We determine the biaxial strain in the (001) plane at which the volume per atom of SnSiO4 (Cmmm) reaches 10.00 Å³ to within 0.02 Å³, using rigid-ion Morse calculations in LAMMPS 22 Jul 2025. No settings other than -3, -2, -1 and 0 % were included in the calculations.

An initial run at 0 % yields 10.08 Å³. The present value is too high. Because stretching a crystal usually gives it more volume, the appropriate next setting is -2 %, and this yields 9.84 Å³. The last two runs, joined by a straight line, indicate a setting of about -0.7 %. The nearest available choice is -1 %, returning 9.96 Å³. The target of 10.00 Å³ lies between the results for the adjacent settings -1 % and 0 %, yet neither falls within the tolerance. The closer of the two is -1 %, at 9.96 Å³, and linear interpolation places the target at approximately -0.7 %.